Search over strain along [0001] under uniaxial stress for a specified transverse strain of Mo6SnS8 (R-3)

This memo sets out a search for the strain along [0001] under uniaxial stress giving Mo6SnS8 (R-3) a transverse strain of 0.20 % within 0.04 %, using GFN1-xTB calculations in tblite. Runs are limited to -1.6, -0.8, +0.8 and +1.6 %, and no intermediate settings are available.

The initial run was made at −1.6 % and gave 0.44 %. The value so far is too high. Since a crystal that is stretched in one direction usually shrinks across it, the next setting is −0.8 %, on the side this indicates. It gives 0.22 %. This meets the target of 0.20 % within tolerance. The search is complete after two runs.